### Finding the strain along [001] under uniaxial stress that gives HfPbO3 (P4mm) a chosen transverse strain

Our goal: tune the strain along [001] under uniaxial stress until the transverse strain of HfPbO3 (P4mm) comes to 0.318 %, to within 0.040 %. Each run is a PET-OMat-S calculation done in UPET. Keep in mind that runs are possible only at -1.6, -0.8, +0.8 and +1.6 %, and at no other setting.

At −1.6 %, our first calculation comes out at 0.417 %.

The result is too high. It helps to recall that a crystal that is stretched in one direction usually shrinks across it. Following that, we try −0.8 %, which gives 0.209 %. No setting hits the target here. The neighbours −1.6 % and −0.8 % bracket 0.318 %, yet both miss by more than the tolerance. The nearest result comes from −1.6 %, at 0.417 %, and a straight line between the two puts the crossing near −1.22 %.